## Density across crystals that contain tin: a screening study

This search covers 11 crystals that contain tin, and the aim is a density of 4.51 g/cm³ within 0.10 g/cm³. Candidates are calculated one by one with PBE in VASP 6.6.1. The table below lists the mean atomic mass, already known, for each candidate.

| candidate | mean atomic mass (u) |
|---|---|
| In3AuSn (Cm) | 132.0 |
| Si2Ge3Sn (Cm) | 65.5 |
| GeSnBiSb3Te8 (Pm) | 127.6 |
| Si4Sn (Imma) | 46.2 |
| Si7Ge3Sn3C (Cm) | 55.9 |
| SiSnS4 (F-43m) | 45.8 |
| SrSnP (P-6m2) | 79.1 |
| V2Co2SiSn (P-4m2) | 61.1 |
| Ge2Sn3C (P3m1) | 85.6 |
| GeSnO2 (R-3m) | 55.8 |
| Cs2SnI3Br2Cl (Fmm2) | 106.7 |

For crystals that contain tin, earlier results point to a link: a higher mean atomic mass usually comes with a higher density. The search uses this as a guide. A first calculation, for SiSnS4, yields a density of 1.53 g/cm³. Since the result is below the target, the next candidate has a higher mean atomic mass. The choice is Ge2Sn3C (85.6 u), which gives 5.93 g/cm³. From a linear estimate through the last two results, the target lies near a mean atomic mass of 72.8 u. The closest remaining candidate is SrSnP, at 79.1 u, which gives 4.61 g/cm³. Its value matches the target of 4.51 g/cm³ within the tolerance, so the search ends here.